For ScIn3O6 (R3), I'm looking for the share of In replaced by Ga that gives a band gap of 3.28 eV ± 0.06 eV, using PBEsol in VASP. Calculations were possible at 0, 33.3, 66.7 and 100 %, and at no other settings.

Run 1 at 0 % comes out at 2.11 eV.

The value from the first run is too low, and that run used the end setting of the range. So the only settings worth trying are on the opposite side. With 66.7 % the result is 2.77 eV.

Good direction, too small a step. At 100 % the result is 3.30 eV.

This one is inside the tolerance, and the search ends with three runs.

Here are all the runs described above, in the order they were made.

| share replaced (%) | band gap (eV) |
|---|---|
| 0 | 2.11 |
| 66.7 | 2.77 |
| 100 | 3.30 |